# Following the volume per atom of WMoTe2S2 (P-6m2) as the strain along [0001] under uniaxial stress changes, up to the target value

The question here is at which strain along [0001] under uniaxial stress the volume per atom of WMoTe2S2 (P-6m2) reaches 19.97 Å³, within 0.02 Å³, and we answer it with LDA calculations in GPAW. We're limited here, because the only settings available for a run are -1, -0.5, 0, +0.5 and +1 %.

Our opening run at 0 % yields 20.07 Å³. What we have so far is too high. Physics helps here: stretching a crystal usually gives it more volume. Following that, the next setting is −1 %, and it gives 19.89 Å³. Following a straight line through the last two results lands us near −0.56 %. Running at the closest setting, −0.5 %, we get 19.98 Å³. This lands close enough to 19.97 Å³, so we are done after three runs.